Here we look for the biaxial strain in the (010) plane at which the effective electron mass of Si3Ge3N8 (C2) equals 0.427 mₑ, within 0.004 mₑ, based on PBEsol calculations in VASP. Runs are available only at the following settings: -2, -1, 0, +1 and +2 %.

The first run, at +2 %, gives 0.344 mₑ. The search started at one end of the range of settings. That first value was too low, so the search has to head the other way. Trying 0 % gives 0.370 mₑ. The last step went the right way but not far enough, so the next run goes further, to -1 %. It gives 0.392 mₑ. A straight line through the last two runs reaches the target at about -2.6 %. The nearest available setting is -2 %, which gives 0.427 mₑ. That is within the tolerance, so the search ends here.